Which of 11 crystals of space group Imm2 has a maximum zone-centre phonon frequency without LO shift of 836.7 cm⁻¹, within 20.0 cm⁻¹? We calculate the maximum zone-centre phonon frequency without LO shift with PET-OMat-S in UPET 0.3.1, one candidate at a time.

Previous calculations supply the volume per atom for all candidates, which the table shows.

| candidate | volume per atom (Å³) |
|---|---|
| CaZrSi2Pb2 | 25.743 |
| GaB2As3 | 16.791 |
| HfTiMoN3 | 10.585 |
| TaSi2Ge2C | 17.812 |
| In7As2P5 | 27.324 |
| Sb3N5 | 13.964 |
| Al2MoB2 | 12.643 |
| Ga5As4N | 20.886 |
| Al5As4P | 22.976 |
| AlGa2Sb3 | 30.093 |
| Al7As6P | 23.139 |

For crystals of space group Imm2, earlier results link a larger volume per atom to a lower maximum zone-centre phonon frequency without LO shift in most cases. We let this steer the search.

Our first choice, Sb3N5, yields 810.9 cm⁻¹. We need a higher value, so we choose Al2MoB2, with a smaller volume per atom of 12.643 Å³. Its result is 841.8 cm⁻¹. So this is the crystal we want. The search takes two runs in total.